The aim here is to find the biaxial strain in the (001) plane at which CoSi2 (fluorite) has a volume per atom of 12.595 Å³, to within 0.020 Å³. The runs were done with r2SCAN in the unnamed code. Calculations are available only at the following settings: -1.6, -0.8, 0, +0.8 and +1.6 %.

The search begins at 0 %, which gives 12.511 Å³.

The value so far is too low. Since stretching a crystal usually gives it more volume, the next setting to try is +1.6 %, which gives 12.675 Å³.

A straight line through the last two runs reaches the target at about +0.82 %. The nearest available setting is +0.8 %, which gives 12.589 Å³.

That meets the target within the tolerance, which ends the search after three runs.